# AuSn (NiAs type): finding the right biaxial strain in the (11-20) plane for a target mean nearest-neighbour distance

Take AuSn (NiAs type). Which biaxial strain in the (11-20) plane gives it a mean nearest-neighbour distance of 2.8502 Å, to within 0.0030 Å? We'll find out by running PET-MAD-S 1.6 in UPET 0.3.1. The choices are -1.6, -0.8, 0, +0.8 and +1.6 %. Those are the only settings we can run.

Let's begin at 0 %. We get 2.8386 Å.
The last value was too low. We know stretching a crystal usually moves its atoms apart. That tells us the side to search. +1.6 % is next, and it gives 2.8642 Å.
The straight line through the last two results reaches the target near +0.73 %. So next is +0.8 %, the closest we have. That gives 2.8521 Å.
That is close enough to 2.8502 Å. The search is done after three runs.

Here is the full list of runs, in the order they were done.

| strain (%) | mean nearest-neighbour distance (Å) |
|---|---|
| 0 | 2.8386 |
| 1.6 | 2.8642 |
| 0.8 | 2.8521 |